### Fermi velocity of CoSi2 (fluorite) as a function of biaxial strain in the (110) plane

We determine, with HSE06 calculations in the unnamed code, the biaxial strain in the (110) plane that brings the Fermi velocity of CoSi2 (fluorite) to 9.65 ×10⁵ m/s within 0.05 ×10⁵ m/s. All calculations start from structures relaxed with r2SCAN. The available settings are limited to 0, +1, +2 and +3 %.

The first run, at 0 %, gives 9.80 ×10⁵ m/s.

Settings on only one side remain after the first run, at an extreme setting, returned a value that is too high. Running +2 % next gives 9.27 ×10⁵ m/s.

A straight line through the two latest runs meets the target at roughly +0.6 %. The next run is therefore at +1 %, the nearest available setting, giving 9.57 ×10⁵ m/s.

Between the adjacent settings 0 % and +1 % the result crosses 9.65 ×10⁵ m/s, but neither run is within the tolerance. Of the two, +1 % comes closest with 9.57 ×10⁵ m/s. Interpolating linearly, the target would be reached near +0.7 %.

Below, the runs described in this section are listed in the order of execution.

```
strain (%),mean Fermi velocity (×10⁵ m/s)
0,9.80
2,9.27
1,9.57
```